## TiSi (Cmmm): the thickness of a film with (010) faces required for a given work function

The thickness of a film with (010) faces at which the work function of TiSi (Cmmm) reaches 3.583 eV, within 0.004 eV, was determined by calculations with PBE in Quantum ESPRESSO 7.5. The settings at which runs are possible are limited to 4.2, 8.4, 12.6 and 16.7 Å.

At 4.2 Å, the first run gave 3.661 eV. Since the first run already used an extreme setting and its value came out too high, the search could only continue in one direction. The next run was made at 8.4 Å, which gave 3.599 eV. Going further in the same direction, a run at 16.7 Å was made, giving 3.572 eV. Between 8.4 Å and 16.7 Å the target is passed, so the next run was placed at 12.6 Å, which gave 3.582 eV. This lies within the tolerance, and the search was stopped after four runs.